**The minimum direct gap across crystals of space group R3 and the search for a desired value**

Calculations with SIESTA 5.4.2, using PBEsol+U, are performed candidate by candidate in order to find which of 8 crystals of space group R3 has a minimum direct gap of 2.7 eV, within 0.1 eV. Structural relaxation had been carried out in advance with PBE. The mean atomic mass is already known for every candidate and is listed in the following table.

| candidate | mean atomic mass (u) |
|---|---|
| Li2HfWO6 | 47.22 |
| TiBe2GeO6 | 23.45 |
| TiCd2GeO6 | 44.13 |
| Mg2SiGeO6 | 24.53 |
| Li2ZrWO6 | 38.49 |
| TiZn2GeO6 | 34.73 |
| Li2TiWO6 | 34.16 |
| Ca2TiGeO6 | 29.66 |

The choice is guided by earlier results for crystals of space group R3, in which the minimum direct gap is mostly smaller where the mean atomic mass is higher.

The first candidate is Mg2SiGeO6, whose minimum direct gap comes out at 4.4 eV. This is too high, so a crystal with a higher mean atomic mass is taken next: TiCd2GeO6, whose mean atomic mass is 44.13 u. It gives 2.2 eV. On a linear estimate from the last two results, the target corresponds to a mean atomic mass of roughly 39.68 u. The closest remaining candidate is Li2ZrWO6, at 38.49 u, which yields 3.1 eV. The search therefore closes here. For the wanted crystal, the evidence gathered thus far and the guiding rule indicate a mean atomic mass somewhere between 38.49 u and 44.13 u, and no remaining candidate has one in that interval. The nearest value obtained was 3.1 eV, for Li2ZrWO6.